The mean nearest-neighbour distance of ZnCdCl4 (C2/m) as a function of shear strain between [010] and [001]

The aim is the shear strain between [010] and [001] that brings the mean nearest-neighbour distance of ZnCdCl4 (C2/m) to 2.506 Å within 0.001 Å. The calculations use PBE+D3(BJ) in VASP. Calculations are available only at 0, +1.5, +3 and +4.5 %.

The first run, at 0 %, gives 2.511 Å.

At the extreme setting the first result was too high, which leaves settings on one side only. The next run, at +1.5 %, gave 2.506 Å.

This value falls within the tolerance, and no further runs are needed.